Finding the thickness of a film with (010) faces that gives NbVS4 (Cmmm) a chosen density of states near the Fermi level

Task: find the thickness of a film with (010) faces at which NbVS4 (Cmmm) has a density of states near the Fermi level of 1.209 states/eV per atom, give or take 0.030 states/eV per atom. Each run uses vdW-DF-cx in SIESTA 5.4.2. The geometries come from an earlier relaxation with PBEsol. Bear in mind that the runs are limited to 4.1, 8.3, 12.4 and 16.6 Å.

The first run is at 12.4 Å. It gives 0.671 states/eV per atom. The value is below the target. To find out which way to move, we add a run at 16.6 Å. This gives 0.606 states/eV per atom. The value moved away from the target. So we go the other way, to 4.1 Å. This gives 1.200 states/eV per atom. That is close enough to 1.209 states/eV per atom. The search stops after three runs.